This entry looks for the biaxial strain in the (010) plane at which Si2N2O (Cmc2_1) has a minimum optical phonon frequency of 183.72 cm⁻¹, within 1.00 cm⁻¹. The runs use PBEsol in the unnamed code. Calculations can be run at -3, -2, -1 and 0 % and at no other settings.

The search starts at 0 %. The result there is 177.88 cm⁻¹.

The first run sat at the edge of the available settings. It came out too low. Settings on only one side are left to try. The run with -1 % gives 184.12 cm⁻¹.

This is within the tolerance of the target. The search ends.